# Screening crystals that contain aluminium for a target formation energy

Which of 15 crystals that contain aluminium has a formation energy of -3.006 eV/atom, to within 0.100 eV/atom? The formation energy is calculated with PBEsol in Quantum ESPRESSO 7.5, one candidate at a time.

The table below gives the volume per atom of each candidate, taken from earlier calculations.

```
candidate,volume per atom (Å³)
TiAl4W (Fdd2),18.329
Al2GaSb2P (P3m1),25.783
La2AlInO6 (R-3),12.311
Cr2AlCuSe6 (R3),18.956
Al2CoCu (Pmn2_1),12.170
Sc4Al3GaO12 (R3),10.184
AlNiCu (half-Heusler),13.819
AlRe3 (Fm-3m),14.296
CaAlInO4 (R3m),12.495
Al2CuRh (Heusler),13.069
Ba2NbAlO6 (P4/mmm),12.767
La6AlInN2 (Fm-3m),25.637
ScAlO3 (C2/m),11.193
Al2W2S5O3 (Imm2),14.904
Al2Ga3InSb6 (P3m1),29.685
```

Previous results for crystals that contain aluminium suggest that a larger volume per atom generally accompanies a higher formation energy. The choice of candidate is guided by this.

We begin with Al2CuRh, and its formation energy is found to be -0.632 eV/atom.

Since the value is too high, we choose Sc4Al3GaO12, with a smaller volume per atom of 10.184 Å³, and obtain -3.156 eV/atom.

Drawing a straight line through the two most recent results, we expect the target near a volume per atom of 10.355 Å³. The closest remaining candidate is ScAlO3, at 11.193 Å³, which yields -3.338 eV/atom.

The value for ScAlO3 lies further from the target than before. The volume per atom is evidently not all that counts, and we proceed. Since the value is too low, we choose Ba2NbAlO6, with a larger volume per atom of 12.767 Å³, and obtain -3.002 eV/atom.

That matches the target of -3.006 eV/atom, so this crystal is the one sought.